**Target density among crystals of the CdI2 type that contain carbon**

Here I try to find, out of 9 crystals of the CdI2 type that contain carbon, one whose density is 16.95 g/cm³ within 0.40 g/cm³. Each candidate is calculated separately with PBEsol in the unnamed plane-wave code. Each candidate's mean atomic mass is known beforehand and appears below.

\begin{tabular}{lr}
\hline
candidate & mean atomic mass (u) \\
\hline
Ta2C & 124.6 \\
Zr2C & 64.8 \\
Hf2C & 123.0 \\
Sc2C & 34.0 \\
Ti2C & 35.9 \\
V2C & 38.0 \\
Mo2C & 68.0 \\
W2C & 126.6 \\
Nb2C & 65.9 \\
\hline
\end{tabular}

In earlier results for crystals of the CdI2 type that contain carbon, the density mostly rises with the mean atomic mass, so a higher mean atomic mass points to a higher density. I picked candidates on that basis.

Nb2C comes first, and its density is 7.93 g/cm³.

To bring the value up, I pick W2C, with a higher mean atomic mass (126.6 u), and get 17.04 g/cm³.

It matches the target of 16.95 g/cm³, so the search ends with this crystal.